**Screening crystals of space group I4/mmm for a specified elastic constant C13**

Which of 9 crystals of space group I4/mmm has an elastic constant C13 of 16 GPa, to within 3 GPa? To answer this, the elastic constant C13 is calculated with PBEsol in Quantum ESPRESSO for one candidate at a time.

Previous calculations supply the following values of the volume per atom for the candidates.

| candidate | volume per atom (Å³) |
|---|---|
| YRu2P2 | 15.236 |
| HfTi2N3 | 10.132 |
| Zn2CdBr4F2 | 24.263 |
| CuAuSn | 17.706 |
| YSc2InN4 | 12.366 |
| SrCd2Si2 | 21.890 |
| CaCo2Ge2 | 15.585 |
| MoSi2 | 13.248 |
| InAu2 | 18.586 |

Earlier results for crystals of space group I4/mmm show that those with a larger volume per atom mostly have a lower elastic constant C13, and this guides the choice of candidates.

The first candidate is MoSi2, for which the elastic constant C13 comes out as 96 GPa.

Being too high, this value points to a crystal with a larger volume per atom. Zn2CdBr4F2, with 24.263 Å³, is calculated next and gives 16 GPa.

Accordingly, this is the crystal that was looked for, and no further candidates need be examined.